For ZrTiSe4 (single layer), I searched for the biaxial strain in its plane that gives a film height of 3.099 Å within 0.006 Å, using calculations with GFN1-xTB in tblite 0.8.0. My calculations are limited to the settings -1.6, -0.8, 0, +0.8 and +1.6 %.

I began with a run at 0 %, which gave 3.051 Å. The first result was too low. To see which direction would bring it up, I also calculated at -0.8 % and got 3.082 Å. From a linear estimate based on the last two runs, the target should be at about -1.24 %. I ran the closest available setting, -1.6 %, and got 3.113 Å. So the search ended here. The settings -1.6 % and -0.8 % are next to each other, and their results bracket 3.099 Å without either being close enough. I report -1.6 % as the closest, with 3.113 Å. Drawing a straight line between the two results, I estimate that the target would be reached at about -1.24 %.